## Tuning the maximum zone-centre vibration frequency of ZrTi3O8 (Cm) by share of O replaced by S

Target: a maximum zone-centre vibration frequency of 398 cm⁻¹ for ZrTi3O8 (Cm), within 20 cm⁻¹. Calculations with SevenNet-0+D3(BJ) in SevenNet 0.13.0 search over share of O replaced by S. The search is limited to runs at 12.5, 50, 87.5 and 100 %.

The search starts at 87.5 % and gets 705 cm⁻¹. Too high so far. With a single run the direction is unknown, so 100 % is tried next: 406 cm⁻¹. That meets the target of 398 cm⁻¹ within tolerance. The search stops here, after two runs.